### Finding the pressure that gives ScGaN2 (R-3m) a chosen lattice parameter c

This section describes how I searched for the pressure at which the lattice parameter c of ScGaN2 (R-3m) equals 14.654 Å within 0.020 Å, with calculations at the PBEsol level in Quantum ESPRESSO. Only 0, 4, 8 and 16 GPa can be used as settings.

Starting at 16 GPa, I obtain 14.421 Å. At this point the result was too low. It is known that pressure usually shortens the lattice parameters, so the next run used 4 GPa and gave 14.659 Å. This is within the tolerance of the target, so I stopped the search here.